The aim is to find the biaxial strain in the (0001) plane that brings the mean nearest-neighbour distance of HfTi2CN2 (P3m1) to 2.1775 Å within 0.0020 Å, using PBEsol calculations performed in VASP. The available runs are restricted to the settings -1.2, 0, +1.2 and +2.4 %.

At +1.2 %, the first run yields 2.1650 Å. The last value was too low. Because stretching a crystal usually moves its atoms apart, the search continued at +2.4 %, where the value is 2.1776 Å. With this result the target of 2.1775 Å is met within the tolerance, and the search ends. Interpolation between the runs places exactly 2.1775 Å at about +2.39 %.